On the biaxial strain in the (0001) plane at which AlGa2InO6 (R3) attains a set minimum direct gap

Sought: the biaxial strain in the (0001) plane at which the minimum direct gap of AlGa2InO6 (R3) reaches 2.56 eV, within 0.01 eV. This is answered by calculations with PBE+D3 in SIESTA. Structures were relaxed beforehand with PBE, not with the method used here. Runs are restricted to the settings -1, -0.5, 0, +0.5 and +1 %.

A first run at 0 % gives 2.46 eV. The result falls short of the target. To learn the direction, a second run is made at +1 %. It gives 2.33 eV. A linear estimate from the last two runs puts the target near -0.77 %. The closest setting available is -1 %, which gives 2.58 eV. The target is enclosed by the runs at -1 % and 0 %, so -0.5 % is run next and gives 2.53 eV. No available setting satisfies the tolerance. -1 % and -0.5 % are neighbours whose results enclose 2.56 eV, but neither is close enough. -1 % is the closest, with 2.58 eV. Linear interpolation between them gives about -0.80 %.